Among 10 crystals of space group Cm, one is sought whose minimum optical phonon frequency lies within 3 cm⁻¹ of 60 cm⁻¹. Candidates are calculated one after the other, using PET-OMAD-S in UPET. Earlier calculations give the bulk modulus of each candidate. They are listed below.

| candidate | bulk modulus (GPa) |
|---|---|
| TaNb2Al7Cu | 127.83 |
| YGa4InN6 | 151.82 |
| Al3Ga3InSb7 | 48.05 |
| In2Sb2Te5Se | 35.44 |
| TaNbSi2Ge2 | 154.02 |
| Al4SbAsP2 | 68.91 |
| CdPb4Te2Se3 | 48.72 |
| MgPb4Se2S3 | 48.48 |
| Ti4Al3Mo | 121.43 |
| AlGaPN | 114.49 |

Within crystals of space group Cm, the minimum optical phonon frequency is mostly higher where the bulk modulus is higher. Earlier results show this trend. It guides which candidate comes next.

The search starts with CdPb4Te2Se3. The result is 34 cm⁻¹.

The value falls short. Moving to a higher bulk modulus, the next candidate is Al4SbAsP2 (68.91 GPa). It gives 62 cm⁻¹.

That is close enough to 60 cm⁻¹. This crystal is the one looked for.